### Finding a crystal with a given maximum zone-centre phonon frequency without LO shift among crystals of space group P6_3mc

Among 12 crystals of space group P6_3mc, we look for one with a maximum zone-centre phonon frequency without LO shift of 344.6 cm⁻¹, within 20.0 cm⁻¹. The maximum zone-centre phonon frequency without LO shift is calculated for one candidate at a time with PBE in VASP 6.6.1. Here is the mean nearest-neighbour distance for each candidate, as found in earlier calculations.

| candidate | mean nearest-neighbour distance (Å) |
|---|---|
| MgZnSe2 | 2.51 |
| NbTlC2 | 2.09 |
| NaSnP | 2.74 |
| Ge3Sn | 2.54 |
| ZrSi2C3 | 1.95 |
| SrSnSe3 | 2.81 |
| ZrC | 2.22 |
| TiSiO4 | 1.66 |
| MgHgSe2 | 2.63 |
| NbInC2 | 2.07 |
| HfSi2C3 | 1.94 |
| MgCdSe2 | 2.62 |

Previous results for crystals of space group P6_3mc point to a pattern. Those with a larger mean nearest-neighbour distance tend to have a lower maximum zone-centre phonon frequency without LO shift, and this pattern steers the search.

We start with ZrSi2C3. Its maximum zone-centre phonon frequency without LO shift is 843.7 cm⁻¹. The last result lies above the target, which calls for a larger mean nearest-neighbour distance. The candidate Ge3Sn, at 2.54 Å, yields 250.8 cm⁻¹. Joining the last two results with a straight line points to a mean nearest-neighbour distance near 2.45 Å. The closest remaining candidate is MgZnSe2, at 2.51 Å, which yields 315.4 cm⁻¹. The last result lies below the target, which calls for a smaller mean nearest-neighbour distance. The candidate NbTlC2, at 2.09 Å, yields 753.0 cm⁻¹. The result is above the target. Turning to a crystal with a larger mean nearest-neighbour distance, we pick ZrC (2.22 Å) and get 585.9 cm⁻¹. No crystal turns up at the end of this search. What the calculations have shown, combined with the rule used to pick candidates, is that the right mean nearest-neighbour distance should fall between 2.22 Å and 2.51 Å. None of the candidates still untested has a value in that interval. Among the five runs carried out, MgZnSe2 came nearest, at 315.4 cm⁻¹.